## Selecting from crystals that contain chlorine by density

Sought: a crystal among 10 crystals that contain chlorine with a density of 7.1 g/cm³, to within 0.2 g/cm³. Calculations use PBEsol in VASP 6.6.1, one candidate after another. The mean atomic mass of each candidate is already known:

| candidate | structure | mean atomic mass (u) |
|---|---|---|
| KCrCl3 | cubic perovskite | 39 |
| GdCl3 | P6_3/m | 66 |
| NiAgSbCl | R3m | 81 |
| CsNaICl | P4/mmm | 80 |
| CuH2ClO | Cmcm | 23 |
| Rb2LiRhCl6 | P-3m1 | 49 |
| RbKAl2Cl8 | Cmmm | 39 |
| KH2Br2ClO | Pc | 36 |
| NaICl2O2 | Cmcm | 42 |
| Pd2Sb2PCl | P2_1 | 87 |

For crystals that contain chlorine, earlier results show that the density is mostly higher when the mean atomic mass is higher, so the next candidate is chosen with that in mind.

The first calculation, for KH2Br2ClO, gives 2.7 g/cm³.

Since the value is too low, Pd2Sb2PCl follows, with its higher mean atomic mass of 87 u. The result is 7.2 g/cm³.

This crystal meets the target within the tolerance, which ends the search.